This memo describes a search among 10 crystals that contain silver for a crystal whose formation energy is -0.30 eV/atom, within 0.04 eV/atom. Each candidate is calculated in turn with PBE+D3(BJ) in CP2K.

Below is a table of the candidates and their known mean atomic mass.

| candidate | structure | mean atomic mass (u) |
|---|---|---|
| InCu2Ag | Pm | 87.4 |
| InAgAu2 | P-6m2 | 154.2 |
| CaAg | Cmcm | 74.0 |
| ZnAgN | P6_3/mmc | 62.4 |
| Ag2GeO3 | Cmc2_1 | 56.1 |
| AgAuIBr | P3m1 | 127.9 |
| BaAg2S2 | P-3m1 | 83.4 |
| AlAgBr2Cl2 | Cm | 60.9 |
| ZnAg2GeS4 | I-4 | 60.2 |
| AlAgAu5Sn | R3m | 154.8 |

Since earlier results for crystals that contain silver mostly pair a higher mean atomic mass with a higher formation energy, the mean atomic mass of each candidate serves as a guide to its formation energy. A first calculation for InAgAu2 gives a formation energy of 0.01 eV/atom. That is too high. A candidate with a lower mean atomic mass is needed, so InCu2Ag (87.4 u) comes next and gives 0.05 eV/atom. Contrary to the rule of thumb, InCu2Ag moved the result further from the target. This shows that the mean atomic mass is not all that matters. We continue. Since the value is too high, the next choice is ZnAg2GeS4, with a lower mean atomic mass of 60.2 u. The result is -0.48 eV/atom. A linear estimate from the last two results places the target near a mean atomic mass of 69.4 u. The closest remaining candidate is CaAg (74.0 u), which gives -0.28 eV/atom. That value is close enough to -0.30 eV/atom, so this crystal is the one sought, found after four runs.